Using the unnamed code with r2SCAN, I determine at which strain along [001] under uniaxial stress the minimum direct gap of NaLiSb2Se4 (Pmm2) is 0.380 eV, to within 0.004 eV. The protocol allows runs at -1, 0, +1 and +2 % and at no other settings.

I start at 0 %. The result is 0.408 eV. This is too high. With only one run, I cannot tell which way to go, so I try +1 % next. It gives 0.436 eV. From a straight line through the last two results, I expect the target near -1.0 %. At -1 %, the nearest setting I can use, the result is 0.378 eV. This is within the tolerance, so I stop here.